Sought is the biaxial strain in the (001) plane at which Ba2LaAg5S6 (C2/m) has a minimum direct gap of 2.525 eV, within 0.010 eV. Calculations with HSE06@PBE in GPAW are used. The crystal structures were relaxed with PBEsol before these calculations. Only -2.4, -1.2, 0, +1.2 and +2.4 % are supported as settings for new runs.

At 0 %, a value of 2.607 eV is obtained. Since the result is too high and one run does not show the direction, +1.2 % is tried next. The result is 2.633 eV. A linear estimate from the last two runs puts the target near −3.8 %. At −2.4 %, the closest setting available, 2.439 eV is obtained. Linear estimation from the last two runs gives about −0.8 %. The run is made at −1.2 %, the closest available, with the result 2.522 eV. With this, 2.525 eV is matched within the tolerance after four runs, and the search is closed.